Search among crystals of space group Pnma that contain fluorine for a given band gap

This search looked for a crystal among 10 crystals of space group Pnma that contain fluorine whose band gap came to 7.193 eV within 0.100 eV, calculating each candidate in turn with PBEsol in VASP. Values of the formation energy, taken from earlier calculations, were available for all candidates and are listed below.

| candidate | formation energy (eV/atom) |
|---|---|
| ZnAgF3 | -1.73 |
| NaMgF3 | -3.26 |
| Cs2PO3F | -2.48 |
| BaF2 | -3.90 |
| SrF2 | -3.93 |
| CaF2 | -3.92 |
| NaZnF3 | -2.50 |
| LiZnF3 | -2.54 |
| PbF2 | -2.35 |
| K2PO3F | -2.48 |

The choice of candidates followed earlier results for crystals of space group Pnma that contain fluorine, in which a higher formation energy mostly came with a smaller band gap.

The search started with BaF2, for which the result was 7.013 eV. The result fell short of the target, and SrF2, whose formation energy was -3.93 eV/atom, was chosen for its lower formation energy. It gave 7.147 eV. The result matched the target of 7.193 eV within the tolerance, so this crystal was the one sought.